To find where the maximum zone-centre phonon frequency without LO shift of Ge (diamond) comes to 311 cm⁻¹, within 1 cm⁻¹, we vary the pressure and calculate each setting with r2SCAN in VASP 6.6.1. We can compute the crystal only at 0, 2, 4 and 8 GPa.

The search opens at 0 GPa with a result of 299 cm⁻¹. The search starts at an extreme setting, and the value there is too low. That leaves only one direction to go. Setting 4 GPa comes next and yields 314 cm⁻¹. With 0 GPa and 4 GPa on either side of the target, we choose 2 GPa between them and obtain 307 cm⁻¹. The target of 311 cm⁻¹ lies between the results for 2 GPa and 4 GPa, two neighbouring settings, yet neither result falls within the tolerance. The closer one is 4 GPa, with 314 cm⁻¹. A straight line between the two results reaches the target at about 3.1 GPa.